**Exercise: screening crystals that contain manganese for a chosen elastic constant C44**

In this exercise I search 12 crystals that contain manganese for an elastic constant C44 of 113.5 GPa, within 5.0 GPa, calculating one candidate at a time with PBEsol in GPAW 26.7.0. Before starting, I list the formation energy of the candidates, which earlier calculations have already provided.

| candidate | formation energy (eV/atom) |
|---|---|
| MnCd2 (P4/mmm) | 0.34 |
| MnPt (P4/mmm) | −0.35 |
| MnZnSe2 (P-3m1) | −0.31 |
| MnInCl3 (R3m) | −0.91 |
| MnSi2 (P4/mmm) | −0.17 |
| MnFeNi (P3m1) | 0.02 |
| Mn2ZnAl (P4/mmm) | −0.06 |
| MnGaCo2 (Heusler) | −0.23 |
| BaMnF6 (Fm-3m) | −2.94 |
| HfMn (CsCl type) | −0.14 |
| CaMnF6 (Fm-3m) | −2.93 |
| MnInF3 (R3m) | −1.92 |

Among crystals that contain manganese, earlier results show that a higher formation energy mostly comes with a higher elastic constant C44. So I use the formation energy to decide which candidate to try.

For MnGaCo2, the first candidate, I get an elastic constant C44 of 159.8 GPa.

Since the value is too high, I move to MnInCl3, whose formation energy is lower at −0.91 eV/atom. The result is 15.8 GPa.

A straight line through the last two results puts the target at a formation energy of about −0.45 eV/atom. Of the candidates left, MnPt comes nearest (−0.35 eV/atom), and it gives 112.8 GPa.

This is the crystal I was after, which ends the search.